Among 11 crystals that contain boron, the search looks for one with a mean nearest-neighbour distance of 2.213 Å (within 0.030 Å). Each candidate is calculated separately with r2SCAN in VASP.

Each candidate's mean atomic mass was available from the start and is listed below.

```
candidate  structure  mean atomic mass (u)
B3Sb2As        I-4m2                  58.5
AlIn3BP5          Cm                  53.7
EuB6           Pm-3m                  31.0
Fe3B            Pnma                  44.6
ScAl2B5P8         Cm                  25.0
B5SbAs4          R3m                  47.5
AlInB2N4        P3m1                  27.4
AlGa2BN4          Pm                  29.2
Pt2B          P4/mmm                 133.7
B6O             R-3m                  11.6
YAg3B          Pm-3m                  84.7
```

Earlier results for crystals that contain boron show that those with a higher mean atomic mass mostly have a larger mean nearest-neighbour distance. This guides the choice of candidates.

The search begins with Fe3B, which gives 2.102 Å. To bring the result up, the search picks a crystal with a higher mean atomic mass: B3Sb2As (58.5 u). It gives 2.192 Å. This is the crystal that was looked for, found after two runs.